The task: find the strain along [1-100] under uniaxial stress that gives In4SiGe3O14 (R-3m) a minimum direct gap of 1.841 eV, within 0.004 eV. We use r2SCAN in the unnamed code. The crystal structures come from an earlier relaxation with PBE. Only the settings -3, -2, -1 and 0 % are available for a run, and the search stays within them.

A first run at 0 % returns 1.749 eV. The search starts at the end of the available range, but the value there is too low. As a result, every remaining candidate lies on one side, and −2 % comes next. It yields 1.808 eV. A linear estimate from the last two runs puts the target near −3.1 %. We run the nearest available setting, −3 %, and obtain 1.839 eV. With this value inside the tolerance, no further run is needed.